### Lattice parameter c of WC (WC type) as a function of pressure

A series of PET-MAD-S 1.6 calculations with UPET was used to identify the pressure at which the lattice parameter c of WC (WC type) comes to 2.839 Å, within 0.001 Å. Calculations are available only at the following settings: 0, 4, 8 and 12 GPa.

At 0 GPa, the calculation gives 2.854 Å. Because pressure usually shortens the lattice parameters, a value that is too high indicates on which side the target lies. The next run was therefore made at 8 GPa and yielded 2.839 Å. This agrees with the target of 2.839 Å within the tolerance, and the search ends after two runs.